Selecting from crystals of space group Amm2 that contain oxygen by bulk modulus

With SevenNet-0 in SevenNet 0.13.0, the bulk modulus of 14 crystals of space group Amm2 that contain oxygen is calculated in turn to find one within 5.0 GPa of 121.2 GPa.

The table lists the formation energy of each candidate from earlier calculations.

\begin{tabular}{lr}
\hline
candidate & formation energy (eV/atom) \\
\hline
CeGd3O4 & -2.747 \\
Ba2NbInO6 & -2.553 \\
CaHf2PbO6 & -2.990 \\
KMg3ZnAsO3 & -1.533 \\
CsRbCu2O4 & -1.032 \\
Sr5CaGeSnO2 & -1.514 \\
Rb2CuAuO4 & -0.914 \\
Hf3NbO8 & -3.211 \\
MgHfTiO5 & -3.184 \\
SrHf2PbO6 & -3.017 \\
HfTi2NbPb4O12 & -2.323 \\
SrCaTa2O6 & -2.766 \\
MgSiSnO5 & -2.182 \\
Ba2TiPbO6 & -2.429 \\
\hline
\end{tabular}

In earlier results for crystals of space group Amm2 that contain oxygen, formation energy and bulk modulus mostly move in opposite directions, a higher formation energy coming with lower values of bulk modulus. The next candidate is chosen accordingly.

For SrHf2PbO6, the first candidate, the bulk modulus is 130.7 GPa. This is above the target. A candidate with a higher formation energy should help, and CeGd3O4 has one, at -2.747 eV/atom. Its result is 98.6 GPa. Linear estimate from the last two results: a formation energy of about -2.937 eV/atom. Next is CaHf2PbO6, nearest at -2.990 eV/atom, giving 124.3 GPa. Being close enough to 121.2 GPa, this crystal ends the search.